### Search among crystals of space group Pm that contain tellurium for a given Debye temperature

Which of 11 crystals of space group Pm that contain tellurium has a Debye temperature of 177.1 K, within 4.0 K? This was determined by calculating the Debye temperature of one candidate at a time in UPET with PET-OMat-S. From earlier calculations, mean nearest-neighbour distance is available for every candidate and is given in the table below.

```
candidate     mean nearest-neighbour distance (Å)
GaAuTeS                                     2.489
MgZnCd2Te3Se                                2.676
ZrCu2PbTe4                                  2.688
CdHg5Te6                                    2.883
Fe2TeSe3                                    2.397
Cd5TeSe3S                                   2.668
Mg4TeSe2S                                   2.558
Cd10Te3Se5S2                                2.679
Mg3Zn2Cd3Te8                                2.760
Mg3ZnTe2SeS                                 2.560
Zn2Cd2Te2SeS                                2.574
```

The choice was guided by a trend seen in earlier results for crystals of space group Pm that contain tellurium: a larger mean nearest-neighbour distance mostly comes with a lower Debye temperature. For Mg4TeSe2S, taken as the first candidate, 246.1 K is obtained. To bring the result down, MgZnCd2Te3Se was tried, having a larger mean nearest-neighbour distance of 2.676 Å. It gives 183.6 K. A linear estimate from the last two results places the target near a mean nearest-neighbour distance of 2.688 Å. The closest remaining candidate is ZrCu2PbTe4, at 2.688 Å, which gives 186.6 K. Contrary to the rule of thumb, ZrCu2PbTe4 moved the result away from the target. Mean nearest-neighbour distance alone does not decide the outcome, and the search goes on. As the result is above the target, Mg3Zn2Cd3Te8 was chosen next for its larger mean nearest-neighbour distance (2.760 Å). This gives 176.3 K. Mg3Zn2Cd3Te8 meets the target with 176.3 K, after four runs.